For SrTiAl2O6 (R32), the aim is a lattice parameter a of 5.169 Å within 0.003 Å. The pressure is varied, and each setting is calculated with rigid-ion Morse in LAMMPS. Only the settings 0, 2.5, 5 and 7.5 GPa were available for the runs.

We begin at 0 GPa, which yields 5.210 Å. Because pressure usually shortens the lattice parameters, a result that is too high tells us which side of the range to try next. We therefore choose 5 GPa and obtain 5.169 Å. This is within the tolerance of the target, so the search ends here.